For WC (rock salt), the biaxial strain in the (110) plane is sought at which the volume per atom equals 10.346 Å³ to within 0.009 Å³. The calculations use PBE in CP2K. Only the settings -1.5, -1, -0.5 and 0 % are available for runs.

Starting at 0 %, the result is 10.410 Å³.

As stretching a crystal usually gives it more volume, and the present result is too high, the setting −0.5 % lies on the appropriate side. Its run gives 10.351 Å³.

This value meets the tolerance, and no further runs are needed.